Using VASP 6.6.1 and rev-vdW-DF2, we sought the share of In replaced by Al at which the lattice parameter a of InSe (R3m) comes to 6.817 Å, with a tolerance of 0.030 Å. We can run at 0, 25, 50, 75 and 100 % and at no other setting.

First result: 7.029 Å, at 0 %. Since the first run was already at an end of the range and came out too high, all remaining settings lie on one side. 50 % is next and gives 6.750 Å. With the target between the values at 0 % and 50 %, a run at 25 % follows, giving 6.896 Å. The target of 6.817 Å falls between the results for 25 % and 50 %, two adjacent settings, and neither result is within tolerance. So no setting fits. The closest is 50 % (6.750 Å), and a straight line between the two meets the target at roughly 39 %.

Every run, listed in the order it was made:

```
share replaced (%)  a (Å)
0                   7.029
50                  6.750
25                  6.896
```